Goal: among 12 crystals that contain sulfur, find one with a bulk modulus of 48 GPa, within 1 GPa. Bulk modulus is calculated one candidate at a time with PET-OMat-S in UPET 0.3.1.

Earlier calculations supply volume per atom for all candidates, listed below.

```
candidate     structure  volume per atom (Å³)
Cd2HgSe2S          P3m1                 28.90
CdPb3Se2S2         R-3m                 26.83
Mg3CdSe2S2         Cmm2                 25.68
Cd6TeSeS4          P3m1                 28.34
Pb4TeSe2S           R3m                 30.54
MgZn4CdSe2S4       C222                 22.75
CdCu2SiS4          Ama2                 20.54
Cd4TeSe2S          Pmm2                 30.37
NaAlHg2S4         I-42m                 25.05
Zn3HgTe3S          Pmm2                 28.77
ZnCo4NiS8         F-43m                 15.26
Mg5Se2S3             Cm                 24.57
```

Earlier results on crystals that contain sulfur show a trend: where volume per atom is larger, bulk modulus is mostly lower. Candidates are chosen with this in mind.

The first crystal calculated is CdCu2SiS4, with a bulk modulus of 52 GPa. The result is above target, so MgZn4CdSe2S4, with a larger volume per atom of 22.75 Å³, is next. It gives 59 GPa. MgZn4CdSe2S4 moves away from the target despite its volume per atom. The rule of thumb is only rough. Result too high. Next candidate Mg3CdSe2S2, volume per atom 25.68 Å³, larger than before. Result 49 GPa. Match found after three runs: this is the crystal that was sought.